The aim is to find the pressure that brings the lattice parameter c of HgH6C2 (P2_1/c) to 7.789 Å within 0.060 Å. We calculate this with HSE06+D3 in VASP 6.6.1. We compute this quantity only at 0, 0.5, 1 and 2 GPa.

The search begins at 1 GPa, which yields 7.438 Å. Because pressure usually shortens the lattice parameters and the present value is too low, we choose 0 GPa as the next setting. It gives 7.907 Å. The runs at 0 GPa and 1 GPa enclose the target. A run at 0.5 GPa, in between, gives 7.622 Å. The neighbouring settings 0 GPa and 0.5 GPa bracket the target of 7.789 Å, yet both results lie outside the tolerance. Setting 0 GPa comes closest at 7.907 Å. Linear interpolation between the two places the target near 0.21 GPa.